We search 16 crystals of space group Pm for a formation energy of -1.70 eV/atom, within 0.10 eV/atom. Each candidate needs its own calculation. These use SevenNet-l3i5 in SevenNet 0.13.0.

Previous calculations provide the mean nearest-neighbour distance for all candidates. They are listed in the following table.

```
candidate	mean nearest-neighbour distance (Å)
ZrHfGe2O8	1.85
LaYAl2O6	1.96
Hf4W2C3N3	2.18
Si2Ge4SnPb	2.50
NbPt4W6Mo	2.69
Co2Ru2Si3Ge	2.35
Zr3TiSe2O6	2.11
ZrGe2SnO6	1.97
Li4TaNb3Ge4O20	1.82
TiTaNb3Ru5	2.64
Co5Pd3	2.50
Al7Co4NiPt2	2.47
MgZn2Al2Si3N8	1.82
MgZn7Te8	2.69
Mg5Zn3Cd2Te10	2.76
Ni3RuSi4	2.32
```

Earlier results for crystals of space group Pm show a trend. Those with a larger mean nearest-neighbour distance mostly have a higher formation energy. We use this to choose the next candidate. Li4TaNb3Ge4O20 is calculated first. Its formation energy is -2.22 eV/atom. We are below the target. Next is ZrGe2SnO6, with a larger mean nearest-neighbour distance of 1.97 Å. Its result is -1.76 eV/atom. With -1.76 eV/atom, ZrGe2SnO6 hits the target. The search ends after two runs.